## Picking a crystal with a set minimum direct gap from crystals that contain gallium

Among 10 crystals that contain gallium, which one reaches a minimum direct gap of 1.89 eV, within 0.07 eV? Candidates are calculated one by one with HSE06 in VASP.

Here is the mean nearest-neighbour distance for each candidate, taken from earlier calculations:

| candidate | mean nearest-neighbour distance (Å) |
|---|---|
| GaCuTe2 (I-42d) | 2.6064 |
| GaAgHg2Te4 (I-4) | 2.7136 |
| AlGaCu2Te4 (Pc) | 2.6064 |
| AlGaAsP (Pmm2) | 2.3977 |
| GaSb (zinc blende) | 2.6566 |
| Sc3Ga3WO12 (R3) | 1.9255 |
| Mg2GaAuS4 (I-42m) | 2.3554 |
| Al4GaSb2As3 (I-4m2) | 2.5267 |
| Al2GaSb3 (Imm2) | 2.6644 |
| GaCd2CuS4 (I-42m) | 2.3691 |

For crystals that contain gallium, earlier results suggest that a larger mean nearest-neighbour distance usually comes with a smaller minimum direct gap, so the choice follows that trend.

I began with Al2GaSb3 and got a minimum direct gap of 1.65 eV.

Since the result is below the target, I picked GaCuTe2, with a smaller mean nearest-neighbour distance of 2.6064 Å, and got 1.32 eV.

Here GaCuTe2 breaks the rule of thumb, moving away from the target, so more than mean nearest-neighbour distance matters. With the last result too low, Al4GaSb2As3 follows (mean nearest-neighbour distance 2.5267 Å, which is smaller), and it gives 1.41 eV.

The value falls short, so the choice falls on GaCd2CuS4, which has a smaller mean nearest-neighbour distance of 2.3691 Å. It gives 1.92 eV.

With that, the search is over, since this crystal meets the target within tolerance.